Finding a target effective hole mass among crystals of three elements

We search 10 crystals of three elements for an effective hole mass of 1.25 mₑ, within 0.09 mₑ. Each candidate is calculated in turn with PBE in GPAW. All structures were first relaxed with PBEsol. The calculations here used those structures. Earlier calculations provide the band gap for each candidate, as listed in the table.

```
candidate,structure,band gap (eV)
LiAsO3,R-3,3.71
MgBeSe2,P3m1,2.54
NbBiO4,Cmmm,1.34
CdGeP2,I-42d,0.89
HfZnO3,R3c,3.66
LiPSe2,Cc,0.56
Ta3SbO10,Pmm2,1.36
Zr3TiO8,Pmm2,2.64
PtSnS4,Imma,0.78
Si3SnC4,Amm2,0.85
```

Earlier work on crystals of three elements shows a trend. A larger band gap mostly comes with a larger effective hole mass. The next candidate is chosen with this in mind.

CdGeP2 is calculated first. It gives 0.16 mₑ. Too low. The next candidate should have a larger band gap. MgBeSe2, at 2.54 eV, gives 0.51 mₑ. The result is too low. We turn to a larger band gap and choose LiAsO3 (3.71 eV). It yields 2.97 mₑ. From the last two results, a linear estimate gives a band gap of about 2.89 eV. Among the remaining crystals, Zr3TiO8 is nearest, at 2.64 eV. The calculation gives 1.59 mₑ. The search ended without a match. The results so far and the search rule place the wanted crystal at a band gap between 2.54 eV and 2.64 eV. No untried candidate falls in that range. The closest result was that of Zr3TiO8, at 1.59 mₑ.